The question was which of these 8 crystals of space group P-42m has a minimum direct gap of 2.309 eV, give or take 0.090 eV. I ran the candidates one by one with PBEsol0 in VASP 6.6.1. Before these runs, the structures were relaxed with a different method, PBEsol.

The mean atomic mass is already known for every candidate. Here it is:

| candidate | mean atomic mass (u) |
|---|---|
| ScGaIn2N4 | 50 |
| ZrHf2TiO8 | 52 |
| ScGaB2N4 | 24 |
| Ag8SO3 | 79 |
| Au8SO3 | 138 |
| Y2ScGaN4 | 44 |
| Li8SO3 | 11 |
| Cu8SO3 | 49 |

Among crystals of space group P-42m, a higher mean atomic mass mostly goes with a smaller minimum direct gap. That guides the choice here.

The first run was for ZrHf2TiO8. It gave a minimum direct gap of 5.886 eV. That is too high, so I picked a crystal with a higher mean atomic mass: Au8SO3, at 138 u. It gave 2.326 eV. This one fits, so I stopped here.